Among 10 crystals of space group Pmmm, a crystal is sought whose minimum direct gap equals 1.46 eV to within 0.08 eV. Candidates are calculated one after the other with PBE in CP2K. All values refer to crystal structures that had been relaxed with r2SCAN in an earlier step.

Prior to the search, the mean atomic mass of each candidate is known. These values are given below.

| candidate | mean atomic mass (u) |
|---|---|
| Sr4ZrTi3O12 | 38.9 |
| HfSiSn2O8 | 47.7 |
| HfTiO4 | 48.4 |
| Zr3GeO8 | 39.5 |
| HfTiSi2O8 | 34.2 |
| SrHfSnPbO6 | 68.8 |
| SiGeSn2O8 | 38.8 |
| HfSi2GeO8 | 36.3 |
| ZrHfSi2O8 | 37.8 |
| BaSrHfSnO6 | 61.8 |

The choice is guided by earlier results for crystals of space group Pmmm, in which those with a higher mean atomic mass mostly also have a larger minimum direct gap.

The first candidate is HfSi2GeO8, whose minimum direct gap comes out as 1.80 eV. Since the value is too high, a candidate with a lower mean atomic mass follows, namely HfTiSi2O8 with 34.2 u. The calculation gives 1.51 eV. Having reached the target after two runs, the search ends with this crystal.